Search over biaxial strain in the (10-10) plane for a chosen density of ZnS (P6_3mc)

At which biaxial strain in the (10-10) plane does the density of ZnS (P6_3mc) come to 4.31 g/cm³, within 0.01 g/cm³? This was answered with PBEsol calculations in GPAW 26.7.0. Runs were possible only at -2, -1, 0, +1 and +2 %.

The first run, at −1 %, gave 4.26 g/cm³. The value so far was too low. Since stretching a crystal usually lowers its density, the next run used −2 %, which gave 4.31 g/cm³. As this lay within the tolerance, the search stopped here, having used two runs.